I searched for the pressure at which the lattice parameter c of KSbF6 (P4_2/mcm) comes to 9.44 Å, with a tolerance of 0.06 Å, running WC in SIESTA. Runs are only possible at 0, 2.5, 5 and 10 GPa, so I'll stick to those.

First I tried 0 GPa. That gives 9.95 Å. The result so far is too high, and pressure usually shortens the lattice parameters. That points to 5 GPa, and the run there gave 9.14 Å. Linearly, the last two runs point to about 3.1 GPa. I used 2.5 GPa, the nearest available setting, which comes out at 9.43 Å. That falls inside the tolerance, and the search took three runs in total.